**Matching a target Debye temperature within a set of crystals of four elements**

Using PET-OMat-S in UPET 0.3.1, we work through 8 crystals of four elements, one at a time, in search of a Debye temperature of 193.3 K within 5.0 K.

Earlier calculations give the mean nearest-neighbour distance of each candidate, as the following table lists.

```
candidate    structure  mean nearest-neighbour distance (Å)
Zn2Cd2Te3Se       Pmm2                                2.651
TaVFe2O8          Amm2                                1.825
Fe2Ni3Pd2Pt       Pmm2                                2.585
TaNbCr2N2         P4mm                                2.088
ZrSi5Ge4C2          Cm                                2.141
RbKCo2F6         Fm-3m                                2.248
Co2PdRuGe4          Pm                                2.414
ZrCoRuSi2        I-4m2                                2.446
```

Earlier results establish a rule that holds for crystals of four elements: as the mean nearest-neighbour distance rises, the Debye temperature mostly falls. This rule steers the search. Our first calculation, for ZrCoRuSi2, gives a Debye temperature of 482.4 K. Since the result is too high, the next candidate has a larger mean nearest-neighbour distance. We choose Zn2Cd2Te3Se (2.651 Å) and obtain 191.8 K. This crystal is the one the search looks for, so it ends here.